### Biaxial strain in the (010) plane as a means of setting the volume per atom of MgCdF4 (Cmmm)

Using SIESTA 5.4.2 with LDA, we determine the biaxial strain in the (010) plane at which the volume per atom of MgCdF4 (Cmmm) comes to 12.6 Å³, allowing a tolerance of 0.1 Å³. Runs are limited to -3, -1.5, 0, +1.5 and +3 %, and no intermediate settings are available.

At −1.5 %, the starting point, the result is 12.4 Å³. Physically, stretching a crystal usually gives it more volume. As the value so far is too low, the next run was made with +1.5 %, which yields 13.0 Å³. The last two results define a straight line that meets the target at about −0.5 %. At 0 %, the nearest setting available, the value is 12.7 Å³. This lies within the tolerance, and the search is complete after three runs in total.